Here the thickness of a film with (11-20) faces is varied until the ionisation energy of ZnTe (wurtzite) lies within 0.020 eV of 6.011 eV. Every run uses HSE06 and the program VASP. Before these calculations were made, each structure was relaxed using PBE. Only the settings 4.4, 6.5, 8.7 and 10.9 Å can be computed. Intermediate values are not available.

The opening run is made at 4.4 Å, and it returns 6.168 eV.

The opening run, at an extreme setting, gave too high a value. That leaves settings on a single side. Next is 6.5 Å, with a result of 6.016 eV.

The target is reached at 6.5 Å, where the value is 6.016 eV, after two runs.